Which of 8 crystals that contain gallium has a band gap of 3.525 eV, within 0.100 eV? The band gap is calculated with MS2 in GPAW 26.7.0 for one candidate at a time. The crystal structures used in these calculations had previously been relaxed with PBEsol.

The mean atomic mass of each candidate is already known and is listed below.

```
candidate   structure  mean atomic mass (u)
Al3GaSbAs3       Pmm2                 62.15
GaBP2             R3m                 35.62
Li3AlGa2O6       C2/m                 23.60
AlGa2N3          Imm2                 34.74
Al2GaN3            Cm                 27.62
Ga3InB2P6       P-4m2                 44.29
ScGaN2         P4/mmm                 35.67
AlGaAsP          Pmm2                 50.65
```

Among crystals that contain gallium, a higher mean atomic mass mostly goes with a smaller value of band gap, according to earlier results. The search makes use of this.

For ScGaN2, the first candidate, the calculation gives 0.000 eV. This result is too low, so the next candidate has a lower mean atomic mass: Al2GaN3, with 27.62 u. It gives 3.576 eV. This crystal matches the target 3.525 eV, so the search stops here after two runs.